## Selection among films that contain arsenic by maximum atomic spin moment

Which of 11 films that contain arsenic has a maximum atomic spin moment of 4.18 μB within 0.10 μB? Candidates are calculated one at a time with PBEsol in SIESTA 5.4.2. Known densities of states near the Fermi level of the candidates, from earlier calculations, are as follows.

```
candidate        crystal structure                    film  DOS within 0.2 eV of the Fermi level (states/eV per atom)
BaCr2As2(101)               I4/mmm                  11.4 Å                                                      0.715
RbFe2As2(101)               I4/mmm                   3.6 Å                                                      0.631
MnAs(100)                     Pnma                   8.1 Å                                                      0.590
Na2CdFeAs2(001)              P-4m2                  21.6 Å                                                      0.705
CaCoNiAs2(100)               I-4m2                   4.0 Å                                                      0.628
SrMnCuAs2(100)               I-4m2                   8.1 Å                                                      0.300
KFe2As2(101)                I4/mmm                   3.6 Å                                                      0.618
MnPtAs(110)           half-Heusler                   6.3 Å                                                      0.377
SrCo2As2(101)               I4/mmm                   3.7 Å                                                      0.863
NbMnAs2(11-20)               P-3m1                   3.4 Å                                                      0.500
MnNiAs2(11-20)                   –  7 Å, Mn at the surface                                                      0.718
```

Within films that contain arsenic, earlier results link a higher density of states near the Fermi level to a smaller maximum atomic spin moment in most cases. The selection relies on this.

NbMnAs2(11-20) is calculated first. Its maximum atomic spin moment is 3.42 μB. Since the value falls short of the target, MnPtAs(110) is chosen next for its lower density of states near the Fermi level of 0.377 states/eV per atom. Result: 4.18 μB. The target of 4.18 μB is met by this crystal, and the search stops here.